Finding the wanted elastic constant C13 among crystals of two elements

Goal: among 14 crystals of two elements, one with an elastic constant C13 of 89.4 GPa, within 5.0 GPa. The elastic constant C13 is calculated per candidate with PET-MAD-S 1.6 in UPET 0.3.1. The following table gives the volume per atom of the candidates, taken from earlier calculations.

```
candidate  structure  volume per atom (Å³)
WGe2          I4/mmm                15.020
NbN           I4_1md                10.914
NbGa2         P6/mmm                15.837
SiGe        wurtzite                21.406
LiBi          P4/mmm                23.818
HfB2          P6/mmm                 9.775
V2Al          I4/mmm                14.068
TaP           I4_1md                15.676
YMg2          P6/mmm                26.470
Al7Tl           R-3m                17.952
Ge5Pb3           R3m                28.851
TaRu2         P6_422                15.357
VB2           P6/mmm                 7.719
SiGe           P-3m1                21.418
```

Earlier results for crystals of two elements show that those with a larger volume per atom mostly have a lower elastic constant C13. This guides the choice of the next candidate. Starting with TaRu2, we get 158.9 GPa. The result exceeds the target. We pick a crystal with a larger volume per atom, LiBi at 23.818 Å³, and obtain 19.8 GPa. The last two results, joined by a straight line, point to a volume per atom near 19.584 Å³. Running Al7Tl, whose volume per atom of 17.952 Å³ is the nearest among those left, gives 44.9 GPa. This is too low, so the next candidate has a smaller volume per atom: TaP, with 15.676 Å³. It gives 109.3 GPa. Drawing a straight line through the last two results gives a volume per atom of about 16.379 Å³ for the target. Next, then, is NbGa2 (15.837 Å³), with 87.2 GPa. The search ends with this crystal, which meets the target after five runs.